## Screening crystals that contain carbon by formation energy

Goal: a formation energy of 0.27 eV/atom, within 0.05 eV/atom, among 10 crystals that contain carbon. Candidates are calculated singly with PET-OMAD-S in UPET. From earlier calculations, the candidates have the following volumes per atom:

\begin{tabular}{lrr}
\hline
candidate & structure & volume per atom (Å³) \\
\hline
Si4GeC3 & P-43m & 12.65 \\
Ta2NbSi2C5 & Imm2 & 10.05 \\
WMoSiC & Pmm2 & 12.70 \\
V4AsPC2 & P-3m1 & 11.15 \\
Zr4HfCN4 & Imm2 & 11.89 \\
HfTi2C3 & I4/mmm & 10.80 \\
TiGeSnC & P3m1 & 18.18 \\
HfSiC2 & Pm & 12.14 \\
Si2Ge3C3 & Amm2 & 14.11 \\
TiVC2 & P-6m2 & 11.09 \\
\hline
\end{tabular}

Guide for the search: in earlier results for crystals that contain carbon, a larger volume per atom mostly came with a higher formation energy.

For the first candidate, V4AsPC2, the result is −0.72 eV/atom. The value falls short of the target. A crystal with a larger volume per atom is next, Si2Ge3C3 with 14.11 Å³, and it gives 0.64 eV/atom. Joining the last two results by a straight line gives a volume per atom of about 13.30 Å³. Among those left, WMoSiC, at 12.70 Å³, is nearest. Its result is −0.07 eV/atom. Outcome of the search: no crystal found. The guiding rule, applied to the data collected, narrows the volume per atom of the wanted crystal to the range from 12.70 Å³ to 14.11 Å³. No candidate left untried has a volume per atom inside it. Closest so far: WMoSiC, at −0.07 eV/atom.